Density of Al2Ga3InN6 (P3m1) as a function of biaxial strain in the (0001) plane

This section finds the biaxial strain in the (0001) plane giving Al2Ga3InN6 (P3m1) a density of 5.63 g/cm³, within 0.01 g/cm³, using PBEsol calculations in VASP 6.6.1. Runs exist for -2.25, -1.5, -0.75 and 0 % only. Other settings are not covered.

Starting value: 5.46 g/cm³ at 0 %. The current value is too low. Since stretching a crystal usually lowers its density, the next setting is -0.75 %, which gives 5.52 g/cm³. A straight line through the last two runs reaches the target at about -2.13 %. The nearest available setting is -2.25 %, which gives 5.65 g/cm³. Since the target is bracketed by -2.25 % and -0.75 %, -1.5 % is tried next. It gives 5.58 g/cm³. No setting reaches the target. -2.25 % and -1.5 % are neighbouring settings whose results bracket 5.63 g/cm³, but neither lies within the tolerance. The closest is -2.25 %, with 5.65 g/cm³. Linear interpolation between the two results reaches 5.63 g/cm³ at about -2.04 %.